**Tuning the mean nearest-neighbour distance of Hg5Te4Se (I-4m2) by shear strain between [001] and [110]**

The question addressed here is at which shear strain between [001] and [110] the mean nearest-neighbour distance of Hg5Te4Se (I-4m2) comes to 2.800 Å within 0.001 Å. Calculations with r2SCAN in VASP provide the answer. Calculations are available only at the settings 0, +1.8, +3.6 and +5.4 %.

At 0 %, the initial run gives 2.804 Å. The value from the first run, made at the end of the available range, is too high. The search accordingly moves to the settings that remain on one side, beginning with +3.6 %, which gives 2.796 Å.

A straight line through the last two runs reaches the target at about +1.8 %. The nearest available setting is +1.8 %, which gives 2.800 Å. This value lies within the tolerance of the target, so the search stops here.